## Crystals that contain indium with a chosen Fermi velocity

Here we look for a crystal among 16 crystals that contain indium with a Fermi velocity of 12.6 ×10⁵ m/s, within 0.3 ×10⁵ m/s, calculating the Fermi velocity with LDA in CP2K candidate by candidate.

From earlier calculations, the candidates have the following values of mean nearest-neighbour distance.

<table>
<tr><th>candidate</th><th>structure</th><th>mean nearest-neighbour distance (Å)</th></tr>
<tr><td>GaInPI</td><td>P4mm</td><td>2.7588</td></tr>
<tr><td>InGe</td><td>zinc blende</td><td>2.6211</td></tr>
<tr><td>InP</td><td>rock salt</td><td>2.7148</td></tr>
<tr><td>InAg</td><td>P-3m1</td><td>2.8451</td></tr>
<tr><td>InBSbAs</td><td>R3m</td><td>2.2717</td></tr>
<tr><td>InBSbP</td><td>Pmm2</td><td>2.1854</td></tr>
<tr><td>InPb</td><td>R-3m</td><td>3.3360</td></tr>
<tr><td>InTe</td><td>rock salt</td><td>3.0603</td></tr>
<tr><td>InAgSe2</td><td>P3m1</td><td>2.5576</td></tr>
<tr><td>ScInCu2</td><td>Heusler</td><td>2.7088</td></tr>
<tr><td>InAg</td><td>WC type</td><td>2.8865</td></tr>
<tr><td>InNi</td><td>CsCl type</td><td>2.6624</td></tr>
<tr><td>Al3In</td><td>I4/mmm</td><td>2.9417</td></tr>
<tr><td>InBi</td><td>P4/mmm</td><td>3.4087</td></tr>
<tr><td>MgIn</td><td>R-3m</td><td>3.0329</td></tr>
<tr><td>In2BiSb</td><td>P4mm</td><td>3.0065</td></tr>
</table>

In earlier results for crystals that contain indium, the ones with a larger mean nearest-neighbour distance mostly had a higher Fermi velocity as well. This serves as a guide for the search.

The first candidate is InP, and its Fermi velocity comes out as 7.8 ×10⁵ m/s.

Too low. Moving to a larger mean nearest-neighbour distance, the next choice is InPb (3.3360 Å), which yields 12.5 ×10⁵ m/s.

That matches 12.6 ×10⁵ m/s within the tolerance, so this crystal is the one sought, found after two runs.